# Screening films with (010) faces for a given electron affinity

The aim is to find, among 11 films with (010) faces, a crystal with an electron affinity of 1.99 eV, to within 0.03 eV. Each candidate is calculated in turn with PBE+D3 in CP2K 2026.2. Before these calculations, all structures were relaxed with PBE. Earlier calculations supply the following band gaps for the candidates.

\begin{tabular}{lrrr}
\hline
candidate & crystal structure & film & band gap (eV) \\
\hline
SiO2(010) & Pna2\_1 & 14.3 Å & 4.1 \\
Li4SiGeS6(010) & Cm & 17.7 Å & 2.4 \\
Ge2SnN4(010) & P2\_1/m & 6.4 Å & 0.6 \\
BaCa2F6(010) & Immm & 5.8 Å & 5.0 \\
Al2Ga2InAs5(010) & Cm & 4.1 Å & 1.7 \\
Cd3HgSe2S2(010) & Cm & 10.8 Å & 1.2 \\
CuBiTeSe(010) & Pmc2\_1 & 8.7 Å & 0.2 \\
AlGaInAs3(010) & – & 10 Å, As at the surface & 0.8 \\
GaInS3(010) & Cm & 7.7 Å & 1.9 \\
Al5Ga5In5As9P6(010) & – & 10 Å, P at the surface & 0.8 \\
Al5Ga5In5Sb6As9(010) & – & 10 Å, Sb at the surface & 0.3 \\
\hline
\end{tabular}

For films with (010) faces, earlier results show band gap and electron affinity mostly moving in opposite directions: a larger band gap usually means a smaller electron affinity. I pick candidates accordingly.

The search begins with GaInS3(010), with an electron affinity of 4.43 eV.

Too high. I pick SiO2(010), with a larger band gap of 4.1 eV, and get 4.04 eV.

The result is above the target. Next is BaCa2F6(010), whose band gap is larger at 5.0 eV. It gives 2.00 eV.

The result is close enough to 1.99 eV. I take this crystal as the answer.